### The bulk modulus of crystals that contain niobium and the search for a wanted value

This section follows a search among 11 crystals that contain niobium for a bulk modulus of 212.80 GPa, within 2.00 GPa, in which the candidates are calculated one at a time with PET-MAD-S 1.6 in UPET.

For each of the candidates, the formation energy has been determined in previous calculations. The values are as follows.

```
candidate           formation energy (eV/atom)
Ta2Nb5VN8 (P3m1)                       −0.9487
Ta2NbRu4W (P4mm)                       −0.1902
HfNbC2 (P-6m2)                         −0.7887
Ta2Nb2PN3 (C2)                         −0.9931
Nb4P3C (P3m1)                          −0.7701
Nb4AlSiN2 (P-6m2)                      −0.8053
HfTiNbN3 (P3m1)                        −1.6949
TiNbB2 (P4/mmm)                        −0.5347
TaNbW2 (Pmmm)                          −0.0547
Nb7Mo (I4/mmm)                         −0.0213
Ti3Nb3Al2C4 (P3m1)                     −0.8304
```

Earlier results for crystals that contain niobium show that those with a higher formation energy mostly have a lower bulk modulus. This guides the choice among the candidates.

Taking Ta2Nb2PN3 as the first candidate, we obtain a bulk modulus of 267.28 GPa. This is too high, so a crystal with a higher formation energy comes next: Ta2NbRu4W, whose formation energy is −0.1902 eV/atom. It gives 212.53 GPa. With this value inside the tolerance, the crystal in question has been found.